For 14 films with (110) faces, r2SCAN calculations in VASP 6.6.1 determine the density of states near the Fermi level one crystal at a time until one matches 0.68 states/eV per atom within 0.02 states/eV per atom. Each candidate already has a mean nearest-neighbour distance from earlier calculations. The table collects these values.

```json
[
  {"candidate": "BeNi(110)", "crystal structure": "CsCl type", "film": "3.7 Å", "mean nearest-neighbour distance (Å)": 2.2077},
  {"candidate": "Nb2Mo3(110)", "crystal structure": "I4/mmm", "film": "9.0 Å", "mean nearest-neighbour distance (Å)": 2.6753},
  {"candidate": "Al2RhIr(110)", "crystal structure": "P4/mmm", "film": "8.4 Å", "mean nearest-neighbour distance (Å)": 2.5370},
  {"candidate": "WMo2(110)", "crystal structure": "I4/mmm", "film": "11.1 Å", "mean nearest-neighbour distance (Å)": 2.6646},
  {"candidate": "TaC(110)", "crystal structure": "zinc blende", "film": "10.2 Å", "mean nearest-neighbour distance (Å)": 2.0433},
  {"candidate": "TiTaSi4(110)", "crystal structure": "F222", "film": "6.2 Å", "mean nearest-neighbour distance (Å)": 2.4372},
  {"candidate": "NiW(110)", "crystal structure": "P4/mmm", "film": "9.3 Å", "mean nearest-neighbour distance (Å)": 2.5525},
  {"candidate": "Ni3Sn4(110)", "crystal structure": "C2/m", "film": "3.8 Å", "mean nearest-neighbour distance (Å)": 2.5285},
  {"candidate": "SrHf5(110)", "crystal structure": "P2/m", "film": "11.1 Å", "mean nearest-neighbour distance (Å)": 2.9565},
  {"candidate": "ZrAu2(110)", "crystal structure": "I4/mmm", "film": "10.0 Å", "mean nearest-neighbour distance (Å)": 2.8830},
  {"candidate": "TaO2(110)", "crystal structure": "I4_1/amd", "film": "7.1 Å", "mean nearest-neighbour distance (Å)": 1.9167},
  {"candidate": "Al3Cu2Ag(110)", "crystal structure": "P2/m", "film": "7.1 Å", "mean nearest-neighbour distance (Å)": 2.4604},
  {"candidate": "Al3Ru2(110)", "crystal structure": "I4/mmm", "film": "8.7 Å", "mean nearest-neighbour distance (Å)": 2.5238},
  {"candidate": "AuSn(110)", "crystal structure": "CsCl type", "film": "14.8 Å", "mean nearest-neighbour distance (Å)": 2.9682}
]
```

In earlier results, films with (110) faces whose mean nearest-neighbour distance is larger mostly show a density of states near the Fermi level that is higher. The choice of candidates relies on this.

The search begins with Nb2Mo3(110), which gives 0.72 states/eV per atom. Since the value is too high, we move to a smaller mean nearest-neighbour distance and calculate NiW(110) (2.5525 Å), which yields 0.85 states/eV per atom. Contrary to the rule of thumb, NiW(110) moves the result away from the target, so the mean nearest-neighbour distance does not tell the whole story. Since the value is too high, we move to a smaller mean nearest-neighbour distance and calculate Al3Cu2Ag(110) (2.4604 Å), which yields 0.25 states/eV per atom. A linear estimate from the last two results places the target near a mean nearest-neighbour distance of 2.5264 Å. The closest remaining candidate is Ni3Sn4(110), at 2.5285 Å, which yields 0.69 states/eV per atom. This crystal reaches the target of 0.68 states/eV per atom within the tolerance, and the search stops.